### Target mean nearest-neighbour distance of SrZrO3 (Pnma) and the corresponding share of Sr replaced by Ba

We require the share of Sr replaced by Ba that brings the mean nearest-neighbour distance of SrZrO3 (Pnma) to 2.1977 Å (tolerance 0.0020 Å). Runs were made with Quantum ESPRESSO 7.5 at the PBE level. For this study, calculations are possible at 0, 25, 50 and 75 % and at no other setting.

Starting at 50 %, the value obtained is 2.2187 Å. Too high, and the direction is not yet known, so a second point was taken at 25 %, giving 2.2060 Å.

The last two runs, joined by a straight line, point to about 9 %. The run at 0 %, the nearest available, gives 2.1966 Å. The result is within tolerance of the target of 2.1977 Å, and the search closes here.